We want the pressure at which CdPbTeS (P4/mmm) has a density of 7.057 g/cm³. A deviation of up to 0.010 g/cm³ is acceptable. The calculations use PET-OMat-S in UPET. Only the settings 0, 0.5, 1 and 2 GPa are open to us.

At 0.5 GPa, the first run yields 6.981 g/cm³.

At this point the value is too low. A known fact helps here: pressure raises the density. It points the search toward 1 GPa. The value for 1 GPa is 7.055 g/cm³. This meets the target within the tolerance. The search took two runs.